On the choice of pressure that gives C (diamond) a desired lattice parameter a

For C (diamond), the aim is to find the pressure at which the lattice parameter a comes to 3.5485 Å within 0.0008 Å. Calculations with PET-OMAD-S, carried out in UPET, settle the matter. It should be kept in mind that the available settings are restricted to 0, 2, 4 and 6 GPa, and no calculation can be performed between or beyond them.

The first run, at 6 GPa, gives 3.5381 Å.
It is known that pressure usually shortens the lattice parameters. With the current value too low, this fixes the side on which the search must continue, and the run with 4 GPa returned 3.5434 Å.
Taking the last two results as lying on a straight line gives an estimate of about 2.1 GPa for the target. The closest setting available is 2 GPa, where the calculation gives 3.5489 Å.
The result falls within the tolerance of the target, and the search is complete after three runs.

The runs described above are collected in the following table in the order in which they were carried out.

| pressure (GPa) | a (Å) |
|---|---|
| 6 | 3.5381 |
| 4 | 3.5434 |
| 2 | 3.5489 |